Tuning the volume per atom of AlGaPN (Pmm2) by biaxial strain in the (010) plane

Goal: find the biaxial strain in the (010) plane at which the volume per atom of AlGaPN (Pmm2) reaches 15.184 Å³, within 0.020 Å³. Calculated with MACE-MPA-0 in MACE 0.3.16. Settings are limited to -1, -0.5, 0, +0.5 and +1 %. Other values cannot be run.

First calculation at 0 % gives 15.345 Å³. Value too high at this point. Stretching a crystal usually gives it more volume, so we try -1 % next. The run gives 15.187 Å³. This meets the target of 15.184 Å³. Done after two runs.